Which biaxial strain in the (001) plane gives Ti4CN3 (Cmmm) a mean nearest-neighbour distance of 2.066 Å, within 0.002 Å? We address this with GFN1-xTB calculations in tblite. Calculations are available only at -2, -1, 0, +1 and +2 %.

Our first run uses 0 % and returns 2.106 Å. The result to date is too high. The next step follows from the fact that stretching a crystal usually moves its atoms apart. Setting -2 % gives 2.065 Å. This is within the tolerance, so no further run is needed.